**Solution: tuning the band gap of MoS2 (single layer) through the strain along a shortest lattice vector under uniaxial stress**

Question: for which strain along a shortest lattice vector under uniaxial stress is the band gap of MoS2 (single layer) equal to 2.807 eV, within 0.004 eV? I settle it with calculations at the PBE0@PBE level in GPAW 26.7.0. I took the crystal structures from earlier relaxations with PBE. For the calculations, I am limited to -0.5, 0, +0.5 and +1 %.

A first run at -0.5 % yields 2.860 eV.
Starting from the extreme setting gave a value that is too high, so I move inward to 0 %. The result is 2.833 eV.
The straight line through the last two runs crosses the target at about +0.48 %. I therefore calculate at +0.5 %, the nearest setting, which yields 2.807 eV.
With this I have met the target of 2.807 eV after three runs.

The following table gathers the runs in sequence, from the first to the last.

| strain (%) | band gap (eV) |
|---|---|
| -0.5 | 2.860 |
| 0 | 2.833 |
| 0.5 | 2.807 |